# Screening crystals of space group Fmmm for a given value of density

The density of 9 crystals of space group Fmmm is calculated one by one with PBE in the unnamed plane-wave code until one comes within 0.3 g/cm³ of 9.9 g/cm³.

The following table lists the candidates and their mean atomic masses, which are already known.

| candidate | mean atomic mass (u) |
|---|---|
| Hg2Se | 160.1 |
| Pb | 207.2 |
| Cd | 112.4 |
| Pd | 106.4 |
| Al2O | 23.3 |
| WSe2 | 113.9 |
| HfSi2N2 | 52.5 |
| Mg2Si3N3 | 21.9 |
| Ni3Cu2 | 60.6 |

Since earlier results for crystals of space group Fmmm show a higher mean atomic mass mostly going with a higher density, the mean atomic mass is used to guide the choice.

For the first candidate, WSe2, the calculated density is 8.8 g/cm³. This is below the target, and Hg2Se is chosen next for its higher mean atomic mass of 160.1 u. It yields 9.8 g/cm³. This matches the target of 9.9 g/cm³, so the search stops with this crystal.